**Searching crystals that contain germanium for a target formation energy**

Here we go through 12 crystals that contain germanium, calculating the formation energy of one at a time with PET-OMAD-S in UPET, until one reaches -0.2063 eV/atom within 0.0300 eV/atom. From earlier calculations, the candidates have the following mean nearest-neighbour distances.

| candidate | mean nearest-neighbour distance (Å) |
|---|---|
| LiBe2Ge2 (P4/nmm) | 2.38 |
| GeSn4PbTe6 (C2/m) | 3.08 |
| Si2GeSn2C3 (R3m) | 2.05 |
| Mg2Ge2SbAs2P (C2) | 2.44 |
| GePb3C2 (Cmc2_1) | 2.38 |
| BaGe2Sn (Cmcm) | 2.91 |
| GeSn5N8 (F-43m) | 2.05 |
| Si7GeSn2 (R3m) | 2.40 |
| K2GeAs2 (Ibam) | 2.82 |
| Pd2Ir2SiGe (P3m1) | 2.47 |
| W2MoSi5Ge (Cm) | 2.59 |
| WMoSi3Ge (Amm2) | 2.60 |

The choice is guided by a trend seen in earlier results for crystals that contain germanium: a larger mean nearest-neighbour distance mostly means a lower formation energy.

Our first choice is Si7GeSn2, with a result of 0.1012 eV/atom.

We need a lower value, so we choose W2MoSi5Ge with its larger mean nearest-neighbour distance of 2.59 Å. It gives -0.4193 eV/atom.

A straight line through the last two points reaches the target at a mean nearest-neighbour distance near 2.51 Å. The best match left is Pd2Ir2SiGe, with a mean nearest-neighbour distance of 2.47 Å, which gives -0.3781 eV/atom.

Too low, so we pick a smaller mean nearest-neighbour distance. For Mg2Ge2SbAs2P, with 2.44 Å, we get -0.1899 eV/atom.

This is the crystal we were after, which ends the search after four runs.